Using PBEsol in VASP 6.6.1, runs at several settings of the pressure are made until the lattice parameter a of BaSrO2 (P4/mmm) lies within 0.0070 Å of 3.7157 Å. Calculations are available only at 0, 3, 6 and 12 GPa.

At 0 GPa, the first run yields 3.7901 Å.

So far the value is too high. The next setting, 6 GPa, is chosen on the side indicated by the fact that pressure usually shortens the lattice parameters, and it gives 3.7124 Å.

This run is within the tolerance, and the search concludes after two runs.

Interpolation between the runs places exactly 3.7157 Å at about 5.75 GPa.